We want the biaxial strain in the (001) plane at which Cs2ZrI6 (Fm-3m) has an in-plane stress of 0.121 GPa. A tolerance of 0.030 GPa is allowed. The runs use PBEsol in Quantum ESPRESSO 7.5. The available settings are -1.6, -0.8, +0.8 and +1.6 %. No other values can be run.

The search begins at -1.6 %, where the value is -0.317 GPa.
We try +0.8 % next, because the value is too low and more stretching needs more tensile stress. The run gives 0.118 GPa.
The result lies within the tolerance, so the search is over.